# A wanted mean nearest-neighbour distance for GaInP2 (R3m): finding the right biaxial strain in the (0001) plane

At which biaxial strain in the (0001) plane does the mean nearest-neighbour distance of GaInP2 (R3m) come to 2.4437 Å, within 0.0020 Å? This is found out here by a series of calculations with GFN1-xTB, carried out in tblite. For this question, the settings at which runs can be carried out are -2, -1, 0, +1 and +2 %, and no others.

First, the calculation is run at +2 %, giving 2.4672 Å. So far the result is too high. It is known that stretching a crystal usually moves its atoms apart. Accordingly, 0 % is tried next, and 2.4520 Å is obtained. A straight line through the last two runs reaches the target at about −1.1 %. The nearest setting available is −1 %, where 2.4445 Å is obtained. The target is therefore met within the tolerance, and the search ends here after three runs.